Matching a set minimum direct gap within crystals that contain selenium

This section looks for a crystal among 11 crystals that contain selenium whose minimum direct gap is 1.14 eV, within 0.05 eV. Candidates are calculated one after another with LDA in VASP. Before these calculations, the crystal structures had been relaxed with PBE. For each candidate, the table gives the mean atomic mass, which is known beforehand.

```
candidate,structure,mean atomic mass (u)
Pb6Te3Se2S,C2/m,151.33
Cd4SeS3,Cm,78.10
Si3Se2O4,C2,34.02
Ga2Se3,Cc,75.27
Pb2SeS,P4/mmm,131.36
GeSnTeSe,R3m,99.48
KIn2AgSe4,I-4,86.56
Pb3SeS2,P-3m1,127.45
Ge6Te3Se2S,C2/m,84.05
MgZnSe2,P6_3mc,61.91
GeSe2,I-42d,76.86
```

For crystals that contain selenium, earlier results suggest that the minimum direct gap is mostly smaller where the mean atomic mass is higher. Candidates are chosen with this in mind.

First in line is GeSe2, with a minimum direct gap of 1.50 eV.

Too high. The search turns to KIn2AgSe4, whose mean atomic mass of 86.56 u is higher, and finds 0.40 eV.

By a linear estimate from the last two results, the target corresponds to a mean atomic mass of about 80.03 u. Among those left, Cd4SeS3 is nearest with 78.10 u. It gives 0.64 eV.

After three runs, the search ends without a match. Judging from the computed results and the search rule, the mean atomic mass of the wanted crystal is expected to lie between 76.86 u and 78.10 u. No remaining candidate has a mean atomic mass in that interval. The closest result was that of GeSe2, with 1.50 eV.